A crystal with a chosen minimum direct gap among crystals of space group P-3m1

Which of 10 crystals of space group P-3m1 has a minimum direct gap of 3.39 eV, within 0.10 eV? The minimum direct gap was calculated with LDA in GPAW, one candidate at a time. The geometries used here come from an earlier relaxation with r2SCAN, not with the method that produced the tabulated values. The table below gives the mean atomic mass of each candidate, which is known beforehand.

| candidate | mean atomic mass (u) |
|---|---|
| BaHfP2O8 | 42 |
| Sr2CaTe3 | 100 |
| BaMg2As2 | 67 |
| BaMg2P2 | 50 |
| BaMg2Sb2 | 86 |
| YScAl2O6 | 28 |
| SnPb2Te2Se | 145 |
| LaAl2BiO6 | 50 |
| ScAl2GaO6 | 26 |
| BaMg2N2 | 43 |

Earlier results for crystals of space group P-3m1 show that those with a higher mean atomic mass mostly have a smaller minimum direct gap. This guides the choice of the next candidate. The search begins with BaMg2P2, which gives 1.62 eV. Below the target, so the search turns to a lower mean atomic mass. For ScAl2GaO6, with a mean atomic mass of 26 u, the result is 3.39 eV. That matches the target of 3.39 eV, and the search ends with this crystal.